Among 15 crystals that contain oxygen, one with a volume per atom of 12.3 Å³, within 0.3 Å³, is sought. Calculations use r2SCAN+D3(BJ) in the unnamed plane-wave code, one candidate per run. Each candidate's mean atomic mass is known in advance:

```
candidate             mean atomic mass (u)
In2O3 (Cmc2_1)                          56
Ga2O3 (Pbcn)                            37
Ag2C2SN2O (Pm)                          39
LaCuMo2O6 (P4/mmm)                      49
Sb2O3 (P-3m1)                           58
LaAl2BiO6 (P4_2/mcm)                    50
Li2SO4 (P2_1/c)                         16
Y2Si2O7 (P2_1/m)                        31
NbBO4 (I4_1/amd)                        28
HfCdO3 (R-3)                            68
NaTi2HO5 (Cm)                           22
Mg2HfSiO6 (R3)                          35
ScAuO2 (P4/mmm)                         68
LaLuO3 (P-6m2)                          72
SiGe3O8 (C2/m)                          31
```

For crystals that contain oxygen, earlier results link a higher mean atomic mass to a larger volume per atom in most cases. This trend guides which candidate comes next.

Li2SO4 is calculated first and gives 11.4 Å³.

The result is below target. Next is NbBO4, with a higher mean atomic mass of 28 u, giving 8.8 Å³.

For NbBO4, the result departs from the target despite its mean atomic mass. The search goes on. LaCuMo2O6 follows, chosen for its higher mean atomic mass of 49 u. Result: 12.1 Å³.

The target is met within the tolerance, and this crystal ends the search.